LDA calculations in Quantum ESPRESSO 7.5 locate the strain along [110] under uniaxial stress that gives TaNbB2O8 (I-4m2) a band gap of 3.00 eV, within 0.01 eV. We can run calculations only at -1, 0, +1 and +2 %.

The first run, at 0 %, gives 3.10 eV. That is too high, and one run does not show which way to go, so the second run uses -1 %. It gives 3.13 eV. The direction is wrong. A run on the other side, at +1 %, yields 3.05 eV. A linear estimate from the last two results points to roughly +2.2 %, so the next run goes to +2 %, the closest available setting, and returns 3.00 eV. That meets the target of 3.00 eV within the tolerance, and the search stops.